At which biaxial strain in the (111) plane does the band gap of NaF (rock salt) reach 6.03 eV, within 0.02 eV? We answer this with PBE calculations in CP2K. We can only run the calculations at -2, -1, 0, +1 and +2 %.

First run: 0 %, giving 6.09 eV.

Above target. With only one run the direction is unclear, so we test +2 %, which gives 5.89 eV.

The linear estimate is about +0.6 %. We use +1 %, the nearest setting, and obtain 5.99 eV.

The search ends without a match. The target of 6.03 eV falls between the results for 0 % and +1 %, but both miss the tolerance. +1 % comes closest, at 5.99 eV. Linear interpolation gives about +0.6 % for the target.